Using VASP and rev-vdW-DF2, we look for the biaxial strain in the (010) plane at which the calculated volume per atom of BN (Fmm2) equals 9.23 Å³, allowing a deviation of 0.06 Å³. You are limited to the settings -3, -1.5, 0, +1.5 and +3 %, and no runs can be made at values in between.

We begin with a run at 0 %, which gives 8.95 Å³.
Our current result is too low, and we know that stretching a crystal usually gives it more volume. This tells us which side of the range to search, and the next run, with +1.5 %, gives 9.23 Å³.
That is close enough to the target of 9.23 Å³, and the search stops after two runs.